## Finding the right biaxial strain in the (10-10) plane for a chosen density in AlGa3Sb3As (P3m1)

The aim here is to find the biaxial strain in the (10-10) plane at which AlGa3Sb3As (P3m1) has a density of 4.946 g/cm³, give or take 0.010 g/cm³, using calculations with MACE-MPA-0 in MACE. Only certain settings are open to the calculations here, namely -2, -1, 0, +1 and +2 %.

A first calculation at -1 % comes out at 5.011 g/cm³.

So far the value is too high. Since stretching a crystal usually lowers its density, the next setting to try is +1 %, which gives 4.887 g/cm³.

Drawing a straight line through the two most recent results puts the target near 0.0 %. We run at 0 %, the closest setting on offer, and get 4.949 g/cm³.

That is within the tolerance, so the search stops here.